Candidates among crystals that contain nitrogen for a chosen band gap

Which of 11 crystals that contain nitrogen has a band gap of 1.58 eV, to within 0.10 eV? Each candidate is calculated in turn with GLLB-SC in GPAW. Before these calculations, the structures had been relaxed using PBE.

Known values of mean atomic mass for the candidates are as follows.

```
candidate         mean atomic mass (u)
InAlN2 (I-42d)                      42
AlGaIn2N4 (Fmm2)                    48
ZrSi2N4 (Cc)                        29
Sc2AlN3 (I4/mmm)                    26
ScAl2GaN4 (Cm)                      28
Al5InN6 (Cm)                        28
Ga3InN4 (Cm)                        48
GaAl3N4 (Pm)                        26
YAl3N4 (Cmmm)                       28
YScN2 (P4/mmm)                      40
HfSi3GeSnN8 (Pm)                    40
```

For crystals that contain nitrogen, previous results suggest that the band gap is mostly smaller when the mean atomic mass is higher, and the candidates are chosen with this in mind. ZrSi2N4 is tried first and gives 3.69 eV. Since this lies above the target, the next candidate is InAlN2, with a higher mean atomic mass of 42 u. It gives 2.47 eV. This is too high, so a crystal with a higher mean atomic mass is tried next: AlGaIn2N4, whose mean atomic mass is 48 u. It gives 1.63 eV. This is the crystal being sought, so the search ends here.